Searching crystals of space group R3m for a given band gap

The question is which of 11 crystals of space group R3m has a band gap of 1.087 eV, within 0.070 eV. To answer it, the band gap is calculated with PBE in VASP 6.6.1, one candidate after the other. For each candidate, the formation energy is already available from earlier calculations.

```json
[
  {"candidate": "Y2Ni3PCl", "formation energy (eV/atom)": -0.6208},
  {"candidate": "SnPb3", "formation energy (eV/atom)": 0.2050},
  {"candidate": "Li2HN", "formation energy (eV/atom)": -0.4281},
  {"candidate": "CuSbSO", "formation energy (eV/atom)": -0.5207},
  {"candidate": "In3B4Sb4As3", "formation energy (eV/atom)": 0.3324},
  {"candidate": "ScInCdO4", "formation energy (eV/atom)": -2.0653},
  {"candidate": "MgZn3HgTe5", "formation energy (eV/atom)": -0.4646},
  {"candidate": "LiFe6Ge3Sn", "formation energy (eV/atom)": -0.0858},
  {"candidate": "Al8AsP7", "formation energy (eV/atom)": -0.6091},
  {"candidate": "Ga5Sb2As2P", "formation energy (eV/atom)": -0.2371},
  {"candidate": "SrMgTeSe", "formation energy (eV/atom)": -1.4024}
]
```

Within crystals of space group R3m, those with a higher formation energy have mostly shown a smaller band gap in earlier results, and this guides the search. The first candidate is Ga5Sb2As2P, and its band gap comes out as 0.000 eV. This is too low, so a crystal with a lower formation energy is tried next: SrMgTeSe, whose formation energy is -1.4024 eV/atom. It gives 1.763 eV. This is too high, so a crystal with a higher formation energy is tried next: Y2Ni3PCl, whose formation energy is -0.6208 eV/atom. It gives 0.000 eV. No match was found. The expected formation energy lies between -1.4024 eV/atom and -0.6208 eV/atom, based on the results collected and on the rule that steered the search. None of the candidates not yet tried falls inside this interval. The one that came closest was SrMgTeSe, with 1.763 eV.